The pressure at which CdGeAsN (P3m1) reaches the volume per atom I was after

At which pressure does the volume per atom of CdGeAsN (P3m1) come to 19.6 Å³, within 0.1 Å³? I tried to answer this with PBEsol calculations in SIESTA 5.4.2. I could only run the calculations at 0, 1, 2 and 3 GPa, so the answer has to come from those settings.

The first calculation, at 3 GPa, comes out at 18.9 Å³. So far the value was too low. It is well established that pressure lowers the volume per atom, so the next setting to try was 1 GPa, and it gave 19.4 Å³. Fitting a straight line to the last two runs points to about 0.2 GPa. The nearest setting, 0 GPa, gives 19.6 Å³. This falls within the tolerance, and I stopped there.